For Ni3P (I-4), the question is which strain along [001] under uniaxial stress gives a density of 8.13 g/cm³ within 0.01 g/cm³. Each run is an r2SCAN calculation in VASP 6.6.1. The entries for this crystal cover -2.4, -1.2, 0, +1.2 and +2.4 % and no other settings.

At 0 %, the starting point, the result is 8.09 g/cm³. The value so far is too low. Since stretching a crystal usually lowers its density, the next run uses -1.2 %, which gives 8.11 g/cm³.

A linear estimate through the last two points gives about -2.4 %, so the next run is at -2.4 %. It yields 8.13 g/cm³. The result lies within the tolerance, and the search stops here.